Goal: find the biaxial strain in the (001) plane at which the mean nearest-neighbour distance of ZrHf2TiO8 (P-4m2) reaches 2.016 Å, within 0.001 Å. We run LDA calculations in GPAW. The only settings we can calculate are 0, +0.8, +1.6 and +2.4 %.

We start at 0 % and get 1.995 Å.

We know that stretching a crystal usually moves its atoms apart. With the value too low, the next setting is +1.6 %, and it returns 2.009 Å.

Drawing a straight line through the last two points puts the target near +2.40 %. At +2.4 %, the nearest option, we obtain 2.017 Å.

The result falls within the tolerance, and the search ends.